Among 9 sheets that contain titanium, one with an ionisation energy of 6.18 eV, within 0.03 eV, is wanted. Calculations with PBE+D3(BJ) in GPAW treat one candidate at a time. For each candidate, the band gap is already known from previous calculations. The table below shows these values.

```
candidate	form	band gap (eV)
ZrHf2TiS8	single layer	0.6
TiS2	3 layers	0.0
ZrHf2Ti2S10	single layer	0.6
Zr2TiSe3S3	2 layers	0.2
ZrHfTiSe6	single layer	0.0
ZrTi2SnS8	single layer	0.4
HfTiS4	2 layers	0.3
TiCdCl6	single layer	2.0
Hf3TiSe7S	2 layers	0.3
```

Among sheets that contain titanium, a larger band gap has mostly gone with a higher ionisation energy in earlier results. The search uses this to choose among the candidates.

A first calculation for ZrHfTiSe6 gives an ionisation energy of 5.27 eV.

This is too low, so a crystal with a larger band gap comes next. It is ZrHf2TiS8, with a band gap of 0.6 eV, and it gives 6.19 eV.

The result falls within the tolerance around the target. This crystal is therefore the one looked for, found after two runs.